This brief searches 12 crystals that contain hafnium for one whose transverse speed of sound is 4.43 km/s, to within 0.10 km/s. Each candidate is calculated in turn with PET-OMAD-S, using UPET. The mean nearest-neighbour distance of each candidate is known from earlier calculations and is listed below.

| candidate | mean nearest-neighbour distance (Å) |
|---|---|
| ZrHf3Si4Se2S2 (I4mm) | 2.6197 |
| Hf2TaC3 (P-3m1) | 2.2597 |
| Hf2Nb2CN3 (P4mm) | 2.1703 |
| HfTi2B6 (R-3m) | 1.9725 |
| HfTi2CN2 (P3m1) | 2.1477 |
| HfSi (Cmcm) | 2.5536 |
| Zr3Hf2N5 (R-3m) | 2.2464 |
| HfVB4 (Immm) | 1.9659 |
| Hf5Pt3Si8 (Pm) | 2.5156 |
| Hf3TaB8 (P6/mmm) | 2.0169 |
| HfTa3B8 (P6/mmm) | 1.9954 |
| Hf2Au (I4/mmm) | 2.9424 |

Earlier results for crystals that contain hafnium show that those with a larger mean nearest-neighbour distance mostly have a lower transverse speed of sound. This guides the choice of candidates.

The search begins with HfTi2B6. Its transverse speed of sound is 5.69 km/s.

Since the value is too high, we turn to Hf2TaC3, with a larger mean nearest-neighbour distance of 2.2597 Å. The result is 3.58 km/s.

A linear estimate from the last two results places the target near a mean nearest-neighbour distance of 2.1440 Å. The closest remaining candidate is HfTi2CN2 (2.1477 Å), which yields 4.44 km/s.

This crystal meets the target within the tolerance, which ends the search after three runs.